At which share of Ge replaced by Ti does the volume per atom of GeO2 (rutile) reach 10.219 Å³, within 0.050 Å³? We answer this with PBE calculations in VASP. Only the settings 0, 25, 50, 75 and 100 % are available, so the search is limited to these values.

The search opens with a run at 0 %, which gives 9.753 Å³.

The value from the first run, made at the extreme setting, is too low. With only one direction left, we take 50 % next. The result is 10.250 Å³.

That result is close enough to the target of 10.219 Å³, and we stop after two runs.

Interpolation between the runs puts the exact value of 10.219 Å³ at roughly 46.9 %.